## A crystal with a given shear modulus among crystals that contain indium

We search 11 crystals that contain indium for a shear modulus of 81.2 GPa, within 3.0 GPa. Each candidate is calculated in turn with PET-OMAD-S in UPET. The following table gives the formation energy of every candidate. The values come from earlier calculations.

```json
[
  {"candidate": "Ga2In5N7 (R3m)", "formation energy (eV/atom)": -0.122},
  {"candidate": "Al2InAsN2 (I-4m2)", "formation energy (eV/atom)": -0.428},
  {"candidate": "AgInTe2 (R3m)", "formation energy (eV/atom)": -0.162},
  {"candidate": "Al3In2As5 (R3m)", "formation energy (eV/atom)": -0.316},
  {"candidate": "GaIn4BAs6 (Cm)", "formation energy (eV/atom)": -0.052},
  {"candidate": "InAg6Sn (P4/mmm)", "formation energy (eV/atom)": -0.042},
  {"candidate": "AlGa4InN6 (P3)", "formation energy (eV/atom)": -0.649},
  {"candidate": "InAuSn (Amm2)", "formation energy (eV/atom)": -0.202},
  {"candidate": "Y2Sc3In3N8 (Cmm2)", "formation energy (eV/atom)": -1.150},
  {"candidate": "InAgPBr (P2/m)", "formation energy (eV/atom)": -0.182},
  {"candidate": "Al2InN3 (P3m1)", "formation energy (eV/atom)": -0.892}
]
```

Earlier data on crystals that contain indium show a trend. A higher formation energy mostly comes with a lower shear modulus. AgInTe2 is calculated first. The shear modulus is 10.6 GPa. The result falls short of the target. We move to Al2InN3, with a lower formation energy of -0.892 eV/atom, and get 83.1 GPa. This crystal is the one that was looked for.